To see where the band gap of Al2GaInO6 (R3) comes to 3.419 eV within 0.030 eV, I varied the biaxial strain in the (0001) plane and calculated each case with SCAN in VASP 6.6.1. The atomic positions and cells were taken from a prior PBE relaxation. Runs are possible only at -1.2, 0, +1.2 and +2.4 %.

The first calculation was at 0 %. It came out at 3.599 eV. That is too high, and from one run I couldn't tell which way to go, so I tried +2.4 % next. It gave 3.196 eV. From a linear estimate based on the last two results, the target should lie near +1.1 %. I ran the closest available setting, +1.2 %, and got 3.415 eV. So +1.2 % is the answer, with 3.415 eV. I needed three runs to get there.